At which biaxial strain in the (0001) plane does the strain normal to the plane of ZnHgS2 (P3m1) reach −1.24 %, within 0.10 %? I answer this with PET-OMAD-S+D3(BJ) calculations in UPET. Runs are available at -1.6, -0.8, +0.8 and +1.6 % and at no other setting.

I begin with +0.8 %, which yields −0.64 %. The current result is too high. I use the fact that a crystal that is stretched in a plane usually gets thinner across it to choose the side, and run +1.6 %. The result is −1.29 %. That is within the tolerance, which ends the search. An interpolation between the runs gives about +1.538 % for exactly −1.24 %.